Which of 10 crystals that contain tin has a formation energy of -2.1081 eV/atom, within 0.0900 eV/atom? The candidates are calculated one by one with PBE in VASP. The table below gives, for each candidate, the volume per atom from earlier calculations.

| candidate | volume per atom (Å³) |
|---|---|
| MnSnO3 (R3c) | 12.23 |
| Al4CdSnO8 (F-43m) | 11.31 |
| Cd3Pt3SnSb (Pmm2) | 21.81 |
| Zn3Sn2PbP6 (P-4m2) | 23.66 |
| Sn6Se5S (P2/m) | 27.36 |
| HfTiSn2O6 (Pmm2) | 13.99 |
| HfSnC2 (Cm) | 16.23 |
| V3Fe3Sn2 (P-6m2) | 14.72 |
| Sm3Co8Sn4 (P6_3mc) | 17.51 |
| ZnSnSb2 (I-42d) | 32.71 |

In earlier results for crystals that contain tin, the volume per atom and the formation energy mostly rise together: a larger volume per atom goes with a higher formation energy. This is used to select candidates.

A first calculation for Cd3Pt3SnSb yields -0.1774 eV/atom.

Since the value is too high, a candidate with a smaller volume per atom follows, namely Al4CdSnO8 with 11.31 Å³. The calculation gives -2.3314 eV/atom.

A straight line through the last two results puts the target at a volume per atom of about 12.40 Å³. Of those left, MnSnO3 comes nearest (12.23 Å³), and it gives -1.5029 eV/atom.

The search ends here without a match. Taken together with the guiding rule, the results so far place the volume per atom of the wanted crystal between 11.31 Å³ and 12.23 Å³, yet none of the untried candidates falls in this interval. The closest result, obtained after three runs, was that of Al4CdSnO8, at -2.3314 eV/atom.